The question here is which biaxial strain in the (001) plane brings the mean nearest-neighbour distance of PdPb2 (I4/mcm) to 2.979 Å, with a tolerance of 0.001 Å. The runs were done with r2SCAN in VASP. The set of possible settings is limited to 0, +1.5, +3 and +4.5 %.

Our first run is at 0 %. It yields 2.976 Å. The value so far is too low. Since stretching a crystal usually moves its atoms apart, the next run uses +3 %, which gives 2.984 Å.

A straight line through the last two runs reaches the target at about +1.1 %. The nearest available setting is +1.5 %, which gives 2.979 Å. This meets the target of 2.979 Å within the tolerance, so no further runs are needed. In total the search took three runs.